Picking a crystal from crystals that contain molybdenum by its formation energy

In this example we had 14 crystals that contain molybdenum and wanted to find one with a formation energy of 0.479 eV/atom, within 0.050 eV/atom. We calculated the formation energy with PBEsol in VASP 6.6.1, one candidate at a time.

Earlier calculations had given us the mean nearest-neighbour distance for each candidate. The table below lists them.

```
candidate    structure  mean nearest-neighbour distance (Å)
W3Mo2N5             Cm                                 2.16
BaMoS4          I4_1/a                                 2.35
WMo2N3              Cm                                 2.15
WMoSe6            P4mm                                 2.34
Ni4WMo3Se16         C2                                 2.39
NbV2MoO8          Cmmm                                 1.94
W3MoSi8           Immm                                 2.59
NbMo              Imm2                                 2.73
HfMo2N3       P6_3/mmc                                 2.19
ZrW2MoN4          P2/m                                 2.17
CoNiMo2Si2        R-3m                                 2.37
AgMo              R-3m                                 2.74
Co7W3Mo3           R3m                                 2.46
TiTa2Co8Mo        P3m1                                 2.44
```

Among crystals that contain molybdenum, a larger mean nearest-neighbour distance had mostly gone together with a higher formation energy in earlier results. This pattern helped us decide which candidate to try.

Our first calculation was for Ni4WMo3Se16, which gave -0.292 eV/atom.

The last value was too low, so we looked for a larger mean nearest-neighbour distance. With 2.59 Å, W3MoSi8 fit, and it gave -0.487 eV/atom.

Here the rule of thumb failed: the result for W3MoSi8 was further from the target than before. Other things besides the mean nearest-neighbour distance played a part, so we went on. Since the value was too low, the next candidate needed a larger mean nearest-neighbour distance. We took AgMo (2.74 Å), which gave 0.483 eV/atom.

Its result fell within the tolerance of the target, and we ended the search after three runs.